This search looks for a maximum gap near the Fermi level of 2.30 eV, within 0.06 eV, among 10 point defects in crystals that contain lutetium. Each candidate is calculated in turn, using PBE in the unnamed code. The following table gives the known distance to the site's neighbours of the candidates. All values are from earlier calculations.

| candidate | crystal structure | defect | mean distance to neighbours (Å) |
|---|---|---|---|
| LuYAl2O6 | Imm2 | Hf-doped, cell of 40 atoms | 2.19 |
| LuScSi2O7 | C2 | N-doped, cell of 33 atoms | 1.72 |
| LuYSe2F2 | R-3m | Ca-doped, cell of 24 atoms | 2.90 |
| NaLuS2 | R-3m | Cd-doped, cell of 28 atoms | 2.90 |
| La2LuYO6 | Pm | N-doped, cell of 40 atoms | 2.63 |
| Lu2TaNbO8 | P2 | N-doped, cell of 24 atoms | 2.00 |
| La2Lu2Y2O9 | P3m1 | N-doped, cell of 45 atoms | 2.30 |
| RbLuSO | R3m | Cl-doped, cell of 28 atoms | 2.80 |
| LuGaIn2O6 | R3 | F-doped, cell of 40 atoms | 2.35 |
| LuScAl2O6 | P-3m1 | N-doped, cell of 30 atoms | 1.88 |

The search relies on a rule for point defects in crystals that contain lutetium. From earlier results, those with a larger distance to the site's neighbours mostly show a smaller maximum gap near the Fermi level. Candidate 1 is N-doped LuScSi2O7, with a result of 2.79 eV. This is too high. So a crystal with a larger distance to the site's neighbours is next: N-doped Lu2TaNbO8, with 2.00 Å. It gives 2.30 eV. This is the one that was looked for. The search stops after two runs.